This search goes through 14 crystals of space group R-3 to find one with a density of 7.002 g/cm³, within 0.200 g/cm³. Candidates are calculated one by one with PBE, using GPAW. The table below lists the mean atomic mass of each candidate, which is already known.

```json
[
  {"candidate": "NbAg2BiO6", "mean atomic mass (u)": 61.36},
  {"candidate": "SiSn3O8", "mean atomic mass (u)": 42.68},
  {"candidate": "MnFeO3", "mean atomic mass (u)": 31.76},
  {"candidate": "FeCo3Se8", "mean atomic mass (u)": 72.03},
  {"candidate": "ScNbTe3", "mean atomic mass (u)": 104.13},
  {"candidate": "Si3C", "mean atomic mass (u)": 24.07},
  {"candidate": "Na2Sr6BiSbO12", "mean atomic mass (u)": 49.75},
  {"candidate": "NaBiH6", "mean atomic mass (u)": 29.75},
  {"candidate": "SnPbBi2O6", "mean atomic mass (u)": 83.99},
  {"candidate": "MoSnH2O6", "mean atomic mass (u)": 31.27},
  {"candidate": "FeCo3S8", "mean atomic mass (u)": 40.76},
  {"candidate": "Ge", "mean atomic mass (u)": 72.63},
  {"candidate": "Fe5CuSe6", "mean atomic mass (u)": 68.05},
  {"candidate": "Cr2S3", "mean atomic mass (u)": 40.03}
]
```

Among crystals of space group R-3, a higher mean atomic mass mostly goes with a higher density, as earlier results show. We use this to choose among the candidates. Starting with FeCo3Se8, we obtain 7.225 g/cm³. The result is above the target. The next choice is a crystal with a lower mean atomic mass: Fe5CuSe6, at 68.05 u. It gives 7.023 g/cm³. The result lies within the tolerance around the target, which makes this crystal the answer to the search.